## Finding a crystal with a set Debye temperature among crystals of space group P2/m

To find a Debye temperature of 540 K, within 10 K, among 12 crystals of space group P2/m, we calculate the Debye temperature of single candidates in turn, with MACE-MPA-0 in MACE 0.3.16. Earlier calculations give the following values of volume per atom for the candidates.

```json
[
  {"candidate": "YSc2AlN4", "volume per atom (Å³)": 11.64},
  {"candidate": "InCuAu2Sn4", "volume per atom (Å³)": 24.38},
  {"candidate": "Mg2ZnGeO4", "volume per atom (Å³)": 10.87},
  {"candidate": "In2NiCu", "volume per atom (Å³)": 18.34},
  {"candidate": "MnFePd3Pt3", "volume per atom (Å³)": 15.07},
  {"candidate": "TiNbV2O8", "volume per atom (Å³)": 11.11},
  {"candidate": "Ca4SnPbO8", "volume per atom (Å³)": 13.93},
  {"candidate": "CaIn2C2", "volume per atom (Å³)": 18.75},
  {"candidate": "Ta2VMn", "volume per atom (Å³)": 15.34},
  {"candidate": "Zr2HfN3", "volume per atom (Å³)": 12.05},
  {"candidate": "Ti3TaO8", "volume per atom (Å³)": 11.14},
  {"candidate": "Ni7Pd", "volume per atom (Å³)": 11.56}
]
```

For crystals of space group P2/m, earlier results suggest that volume per atom and Debye temperature mostly move in opposite directions. A candidate with a larger volume per atom is therefore likely to have a lower Debye temperature, and we choose accordingly.

Our first candidate, In2NiCu, has a Debye temperature of 279 K. This is too low, so we turn to a crystal with a smaller volume per atom: Zr2HfN3, whose volume per atom is 12.05 Å³. It gives 538 K. This is the crystal we were looking for, and the search ends here after two runs.